**The Debye temperature we want: a search through crystals that contain lanthanum**

The task is to find, among 13 crystals that contain lanthanum, one whose Debye temperature is 188.39 K, within 8.00 K. I calculate candidates one by one with optB88-vdW in CP2K. Each candidate's mean atomic mass, already known beforehand, is in the table below.

\begin{tabular}{lrr}
\hline
candidate & structure & mean atomic mass (u) \\
\hline
La4PTe3 & Pm-3m & 121 \\
CsLaTe2 & R-3m & 132 \\
LaTlS2 & R-3m & 102 \\
LaAg & CsCl type & 123 \\
KLaTe2 & R-3m & 108 \\
LaSc3As4 & Pm-3m & 72 \\
La2AlSi & Amm2 & 83 \\
LaH2 & fluorite & 47 \\
LaTlSe2 & R-3m & 125 \\
LaTlTe2 & R-3m & 150 \\
LaS & rock salt & 85 \\
La2CdS4 & spinel & 74 \\
LaB6 & Pm-3m & 29 \\
\hline
\end{tabular}

For crystals that contain lanthanum, earlier results show the Debye temperature mostly falling as the mean atomic mass rises. I use this to pick the next candidate.

1. LaTlS2 goes first, at 215.54 K.
2. Since the result lies above the target, I pick KLaTe2, whose mean atomic mass is higher at 108 u. It gives 186.22 K.

This lies within the tolerance, so the search ends with this crystal after two runs.